The question for AuBiSe2 (P3m1) is which pressure puts its density at 9.2 g/cm³, allowing 0.1 g/cm³ either way. We find out with PBEsol calculations in GPAW 26.7.0. The settings available for the runs were 0, 2, 4 and 8 GPa, and no others.

We start at 0 GPa, which gives 8.2 g/cm³. The value so far is too low. Since pressure raises the density, the next setting should lie on the side that corrects this, so we try 4 GPa, which gives 9.2 g/cm³. Since the result now agrees with the target within the tolerance, no further runs are needed.